Goal: find the share of As replaced by Al at which the density of states near the Fermi level of TaNb2MoAs8 (Cm) reaches 0.314 states/eV per atom, within 0.005 states/eV per atom. We run PBEsol calculations in GPAW. The only settings we can calculate are 0, 4.17, 6.25 and 12.5 %.

We begin with 0 %, which yields 0.289 states/eV per atom. At the extreme setting tried first, the value is too low, so only one direction is open. The next run takes 4.17 % and returns 0.295 states/eV per atom.

Still short of the target after a step in the right direction. A run further on, at 6.25 %, gives 0.313 states/eV per atom. That is within the tolerance. The search takes three runs in total.